Calculations with r2SCAN in GPAW are used to find the thickness of a film with (110) faces at which the minimum direct gap of AgGaS2 (I-42d) comes to 2.231 eV, within 0.010 eV. Runs are possible at 6, 8, 10 and 12 Å, and not at any setting in between.

The result of the first run, at 6 Å, is 2.359 eV.

The search began at the edge of the available settings, where the result came out too high. This leaves one direction open, and the run with 10 Å gives 2.134 eV.

The runs at 6 Å and 10 Å bracket the target. The next run, at 8 Å, gives 2.224 eV.

This is within the tolerance of the target, so the search ends after three runs.